### ZnGeN2 (R3m): adjusting biaxial strain in the (0001) plane to reach a chosen in-plane stress

The question here is which biaxial strain in the (0001) plane gives ZnGeN2 (R3m) an in-plane stress of 5.19 GPa, within 0.60 GPa. We calculate the in-plane stress with PET-OMAD-S, using UPET. Only the settings -1.6, -0.8, +0.8 and +1.6 % are open to us for calculations.

The first run, at -1.6 %, gives -5.91 GPa. So far the result is too low. We know that more stretching needs more tensile stress. This points to -0.8 %, which yields -2.90 GPa. A straight line through the last two runs reaches the target at about +1.35 %. The nearest available setting is +1.6 %, which gives 5.26 GPa. We reach the target at +1.6 %, with a result of 5.26 GPa, after three runs.